The search covered 10 point defects in crystals that contain sulfur, and the aim was a change in volume per atom of −1.14 %, within 0.20 %. The change in volume per atom was obtained for each candidate in turn with PBEsol in the unnamed plane-wave code.

Values of the distance to the site's neighbours, known for each candidate from earlier work, are given in the table below.

```
candidate   crystal structure                                                               defect  mean distance to neighbours (Å)
Zn3HgS4                 P-4m2  Cu-doped, +1.2% biaxial strain in the (001) plane, cell of 32 atoms                           2.2786
ZnCu2SiS4              Pmn2_1                                           Se-doped, cell of 32 atoms                           2.3661
IrS2                     Pnma                                            P-doped, cell of 48 atoms                           2.3382
Sn2TeS3                  R-3m                                           As-doped, cell of 24 atoms                           2.7485
MgPb5Se4S2               C2/m                                           In-doped, cell of 48 atoms                           2.9952
Cu2BiSbS4              Pmn2_1                                           Pb-doped, cell of 32 atoms                           2.7476
PbSbS2Br                 C2/m                                           Cl-doped, cell of 30 atoms                           2.9568
Pb2SeS                 P4/mmm                                                                25% I                           3.1836
GaCdSbS                   R3m                                           Pb-doped, cell of 28 atoms                           2.8283
AgSbS                    Pnma                                            O-doped, cell of 24 atoms                           2.2468
```

Among point defects in crystals that contain sulfur, a larger distance to the site's neighbours had mostly gone with a larger change in volume per atom in earlier results. The choice of candidates followed this trend. The first candidate was P-doped IrS2, whose change in volume per atom came out at −0.22 %. As the value was above the target, O-doped AgSbS was calculated next, having a smaller distance to the site's neighbours, 2.2468 Å. It gave −3.03 %. By a linear estimate through the last two results, the target lay at a distance to the site's neighbours of about 2.3083 Å. Of those not yet calculated, Cu-doped Zn3HgS4, at 2.2786 Å, came closest. It gave −2.02 %. After three runs, the search was brought to a close with no crystal found. The results gathered up to that point, read according to the guiding rule, placed the distance to the site's neighbours of the sought crystal between 2.2786 Å and 2.3382 Å. No remaining candidate had a value in that interval, and the closest result had been −2.02 % for Cu-doped Zn3HgS4.